# Finding the biaxial strain in the (110) plane that gives NbP (I4_1md) a chosen maximum zone-centre phonon frequency without LO shift

Our goal: tune the biaxial strain in the (110) plane until the maximum zone-centre phonon frequency without LO shift of NbP (I4_1md) comes to 405.1 cm⁻¹, to within 2.0 cm⁻¹. Each run is a PBE calculation done in VASP. The settings we can run are -3, -1.5, 0, +1.5 and +3 %, and those are the only ones available to us.

The first run is at 0 %, and it gives 380.2 cm⁻¹. The value is below the target, and one point doesn't show us the direction. A second run at +3 % gives 359.8 cm⁻¹.

If we draw a straight line through the last two points, it hits the target near −3.7 %. So we run at −3 %, the closest available setting, and get 405.0 cm⁻¹. This is close enough to 405.1 cm⁻¹, and we can stop after three runs.